Adjusting share of Sb replaced by Bi to reach a target band gap in Sb2Te2Se (R-3m)

The aim is to find the share of Sb replaced by Bi at which the band gap of Sb2Te2Se (R-3m) reaches 0.531 eV, within 0.020 eV, using HSE06+D3 calculations in VASP. For now, the runs are limited to the settings 0, 25, 50, 75 and 100 %.

At 25 %, the first result is 0.391 eV. That is too low, and one run does not show which way to go, so a second run follows at 0 %. It gives 0.303 eV. The linear estimate through the last two points is about 65 %. At 75 %, the nearest setting available, the result is 0.576 eV. Next, 50 % is chosen because it lies between 25 % and 75 %, whose results enclose the target. It gives 0.455 eV. Neither 50 % nor 75 % is close enough, although these neighbouring settings give results on either side of 0.531 eV. Of the two, 75 % is closer, at 0.576 eV. A linear estimate between them reaches the target at roughly 66 %.

All of the runs mentioned above appear in the following table, in the order they were carried out.

```
share replaced (%)  band gap (eV)
25                          0.391
0                           0.303
75                          0.576
50                          0.455
```